For MoP (WC type), we look for the pressure at which the density comes to 7.69 g/cm³, within 0.05 g/cm³. Each run is a calculation with r2SCAN in the unnamed plane-wave code. Calculations are available only at the following settings: 0, 4, 8 and 16 GPa.

At 16 GPa, the first calculation gives 7.78 g/cm³.

The value so far is too high. Since pressure raises the density, the next setting should lie on the side this indicates, so we try 8 GPa. It gives 7.55 g/cm³.

No available setting meets the target. The neighbouring settings 8 GPa and 16 GPa give results on either side of 7.69 g/cm³, yet both fall outside the tolerance. The nearest is 16 GPa, with 7.78 g/cm³, and linear interpolation between the two places the target at about 12.9 GPa.